We look for the biaxial strain in the (110) plane at which YInF6 (P4/mmm) has a volume per atom of 19.48 Å³, within 0.03 Å³, using r2SCAN calculations in the unnamed plane-wave code. Calculations are available only at the following settings: -1.5, -0.75, 0, +0.75 and +1.5 %.

A first calculation at 0 % yields 19.17 Å³.

So far the result is too low. It is known that stretching a crystal usually gives it more volume. The search therefore continues with +0.75 % and obtains 19.32 Å³.

Drawing a straight line through the last two results puts the target near +1.55 %. At the nearest setting, +1.5 %, the result is 19.47 Å³.

With this value inside the tolerance, no further runs are needed.